We want to find the thickness of a film with (010) faces at which Cd4TeSeS2 (Cm) has a band gap of 1.57 eV, give or take 0.05 eV. To do so, we run calculations with PBEsol in GPAW. Before these calculations, each structure was relaxed with another method, r2SCAN. It helps to keep in mind that the calculations cover just 4.3, 6.4, 8.6 and 10.7 Å, and nothing beyond these settings.

At 4.3 Å, the starting point, the result is 2.44 eV. The first run already used a setting at one end of the available range, and its result came out too high. That leaves only settings on one side to try, so the next run uses 8.6 Å. It gives 1.56 eV. This is close enough to the target of 1.57 eV, so the search stops after two runs.